The task is to find, among 8 crystals that contain aluminium, a crystal with a minimum direct gap of 2.7 eV. The tolerance is 0.1 eV. The calculations use revTPSS in VASP 6.6.1, one candidate at a time. Before these calculations, the structures were relaxed with another method. That method was PBE. The following table gives one known value per candidate, the mean atomic mass.

| candidate | mean atomic mass (u) |
|---|---|
| AlGa2Sb3 (Imm2) | 88.6 |
| ScAlMgO4 (R3m) | 22.9 |
| Al4CdSnO8 (F-43m) | 33.4 |
| Sc3AlInN5 (R3m) | 34.7 |
| TaAlO4 (I4_1/a) | 45.3 |
| LaLuAl2O6 (I-42m) | 46.4 |
| AlGaBN3 (P3m1) | 24.9 |
| Al2O3 (Fdd2) | 20.4 |

Among crystals that contain aluminium, a higher mean atomic mass mostly goes with a smaller minimum direct gap. Earlier results show this. We use it to choose the next candidate.

The first crystal tried is Al4CdSnO8. The result is 1.6 eV. The value lies below the target. So the next candidate should have a lower mean atomic mass. We take Al2O3, whose mean atomic mass is 20.4 u. The result is 4.4 eV. The last two results define a straight line. That line reaches the target at a mean atomic mass of about 28.3 u. Of the candidates left, AlGaBN3 is nearest (24.9 u). It yields 3.1 eV. The guiding rule and the results so far point to a mean atomic mass between 24.9 u and 33.4 u. Among the untried candidates, none falls in this interval. The search therefore ends here. Of all the results, AlGaBN3's value of 3.1 eV came closest.